The question is at which strain along [100] under uniaxial stress the volume per atom of Sr2Li2TeC (Pmn2_1) comes to 21.636 Å³, within 0.010 Å³. The runs use PBEsol in GPAW 26.7.0. The choice of setting is limited to -1.6, -0.8, 0, +0.8 and +1.6 %.

The search starts at -0.8 %. The result is 21.700 Å³.

Result so far: too high. From physics, stretching a crystal usually gives it more volume. The search therefore continues with -1.6 %, which gives 21.632 Å³. The target 21.636 Å³ is met within the tolerance. The search ends here.